Ba2SrTi3O9 (Cm): finding the biaxial strain in the (001) plane that gives a chosen mean nearest-neighbour distance

I looked for the biaxial strain in the (001) plane at which Ba2SrTi3O9 (Cm) has a mean nearest-neighbour distance of 2.0561 Å, allowing 0.0008 Å either way, and used PBEsol in GPAW for every run. The available settings are 0, +0.75, +1.5 and +2.25 %. No runs are possible between or beyond these values.

I started at 0 %, which gave 2.0656 Å. The first run, made at the limit of the available settings, produced a value that was too high. All remaining candidates therefore lay on one side of it, and of these I took +0.75 %, which gave 2.0626 Å. The last two runs put the target at about +2.38 % on a straight line. At +2.25 %, the nearest available setting, I got 2.0503 Å. A straight line through the last two runs reaches the target at about +1.54 %. The nearest setting available is +1.5 %, and it gave 2.0563 Å. Since this lies within the tolerance, no further runs were needed. The search took four runs in total.